**Search for the pressure that gives ZnSn2Pb3S6 (P4mm) the wanted density**

Here the question is at what pressure the density of ZnSn2Pb3S6 (P4mm) comes to 6.260 g/cm³ within 0.010 g/cm³, and it is answered by PET-OMat-S calculations run in UPET. At 0, 0.5, 1 and 1.5 GPa, and at no other setting, runs could be performed.

The first run, at 0 GPa, gives 6.100 g/cm³.

So far the result is too low, and pressure raises the density. The search therefore moves to 0.5 GPa, where the value is 6.183 g/cm³.

A linear estimate from the last two points puts the target near 0.96 GPa, so the next run is at 1 GPa, the closest available setting. It yields 6.257 g/cm³.

With this value inside the tolerance, the search is complete.